The task is to determine at which pressure the lattice parameter a of Li4NbO4 (I4/m) comes to 7.2800 Å within 0.0200 Å. Each run is a PET-OMAD-S calculation in UPET. Runs are available only at 0, 4, 8, 12 and 16 GPa, and no intermediate settings may be used.

The first run, at 0 GPa, gives 7.6652 Å.

So far the value is too high. Since pressure usually shortens the lattice parameters, the next setting should lie on the side that corrects this, and we therefore try 4 GPa, which gives 7.5481 Å.

A straight line through the last two runs reaches the target at about 13.2 GPa. The nearest available setting is 12 GPa, and it gives 7.3623 Å.

The straight line through the two latest runs meets the target at about 15.5 GPa. Taking the nearest available setting, 16 GPa, we find 7.2857 Å.

This falls within the tolerance, and with it the search ends after four runs in all.